The aim here is to find the strain along [100] under uniaxial stress for which Mn2Ni5Pt (Pmmm) has a density of 10.439 g/cm³, to within 0.005 g/cm³. Calculations were carried out with UPET 0.3.1 at the PET-OMat-S level. Runs are available at -1, 0, +1 and +2 % and at no other settings.

The first run, at +2 %, gives 10.347 g/cm³. Because stretching a crystal usually lowers its density, a result that is too low points towards 0 %. The calculation at that setting gives 10.411 g/cm³. From the last two runs, a linear estimate puts the target at approximately -0.9 %. At -1 %, the closest available setting, the value is 10.440 g/cm³. As this falls within the tolerance, the search stops, having taken three runs in total.